This search targets a volume per atom of 26.015 Å³ (within 0.080 Å³) for AlGa2In2As5 (R3m) by varying the biaxial strain in the (0001) plane. All runs use PET-MAD-S 1.6 in UPET. Calculations were feasible at 0, +1, +2 and +3 % and at no other setting.

At 0 %, the first calculation yields 25.063 Å³. At this point my result was too low. It is known that stretching a crystal usually gives it more volume, so the next setting I chose was +2 %, and it yielded 25.806 Å³.

The last two runs, joined by a straight line, put the target at roughly +2.6 %. At +3 %, the nearest available setting, I find 26.192 Å³. Neither +2 % nor +3 % reaches 26.015 Å³ within the tolerance, although these neighbouring settings enclose it. I therefore report +3 %, whose result of 26.192 Å³ is the closest. From a linear interpolation between the two results, the target would be met at about +2.5 %.